## Matching a wanted volume per atom within crystals of four elements

The task is to find a volume per atom of 12.9 Å³, within 0.5 Å³, among 13 crystals of four elements. Candidates are calculated one at a time using PBEsol in Quantum ESPRESSO 7.5.

The following table gives the known mean atomic mass for all candidates.

| candidate | mean atomic mass (u) |
|---|---|
| Zr2Hf3SnO2 (C2) | 108.58 |
| SiGeSn2O8 (I-4) | 38.84 |
| CsGaRu2O6 (P4/mmm) | 50.08 |
| ScGaInN3 (I4mm) | 45.25 |
| Ca2LaRuO6 (C2/m) | 41.61 |
| Ga4Sb2AsP (Pm) | 78.54 |
| AlBBiAs (R3m) | 80.42 |
| Ca2PtRhO6 (C2/m) | 47.41 |
| V2FeCuO7 (C2) | 30.30 |
| MgSc6CdC2 (Fm-3m) | 43.05 |
| Ba3Mn2RuO9 (R3m) | 51.13 |
| Sc2MnSiN4 (P-6m2) | 28.62 |
| Na3CaYSe4 (P-43m) | 57.09 |

For crystals of four elements, earlier results link a higher mean atomic mass to a larger volume per atom in most cases. Candidates are picked with this in mind.

Starting with ScGaInN3, we obtain 11.2 Å³.

To raise the value, the next candidate has a higher mean atomic mass. This is CsGaRu2O6 at 50.08 u, giving 12.9 Å³.

The result is close enough to 12.9 Å³, and this crystal completes the search.